## Selecting from crystals that contain tungsten by shear modulus

Among 10 crystals that contain tungsten, we look for a shear modulus of 85.49 GPa, give or take 7.00 GPa. The candidates are calculated one after another using PET-MAD-S 1.6 in UPET 0.3.1. For each candidate, the volume per atom is known from earlier calculations and appears below.

```
candidate,structure,volume per atom (Å³)
NbW4MoC6,P-6m2,10.69
WS2,Fd-3m,17.79
CaWO4,I4_1/amd,15.08
WMoSi3Ge,Pm,13.73
IrWO6,P4/mmm,13.44
WN,WC type,10.13
AlW2N,P6_3/mmc,12.57
AlRuWC,P-6m2,12.21
V3WC4,P-3m1,9.52
W3Mo3B2P2,Amm2,12.75
```

We let earlier results for crystals that contain tungsten guide the choice. In those, the ones with a larger volume per atom mostly have a lower shear modulus.

The search begins with AlRuWC, which gives 104.00 GPa. We need to come down, so we try a larger volume per atom: W3Mo3B2P2 at 12.75 Å³, which gives 87.24 GPa. With this result within the tolerance, we have found our crystal after two runs in total.